## Searching films with (10-10) faces for a set surface energy

Among 8 films with (10-10) faces, the aim was a surface energy of 0.367 J/m² to within 0.090 J/m². Each candidate was calculated in turn with PBE in VASP 6.6.1.

The mean nearest-neighbour distance of each candidate was known from earlier calculations:

| candidate | crystal structure | film | mean nearest-neighbour distance (Å) |
|---|---|---|---|
| ZrHf2C3(10-10) | P-3m1 | 8.6 Å | 2.1959 |
| NiRu(10-10) | R-3m | 3.8 Å | 2.4745 |
| Ti2CN(10-10) | P-3m1 | 10.4 Å | 2.0992 |
| MnCrSe2(10-10) | P-3m1 | 9.9 Å | 2.6086 |
| NiCuTe2(10-10) | P-3m1 | 7.2 Å | 2.5885 |
| MgZrN2(10-10) | R-3m | 3.7 Å | 2.0204 |
| InTl(10-10) | R-3m | 5.0 Å | 3.2865 |
| WC(10-10) | NiAs type | 7.6 Å | 2.1523 |

For films with (10-10) faces, a larger mean nearest-neighbour distance had mostly come with a lower surface energy in earlier results, so the search followed that trend.

1. The search began with ZrHf2C3(10-10), at 3.858 J/m².
2. Since the result was too high, we chose InTl(10-10), with a larger mean nearest-neighbour distance of 3.2865 Å. It gave 0.316 J/m².

With this result the crystal was identified, and the search was complete.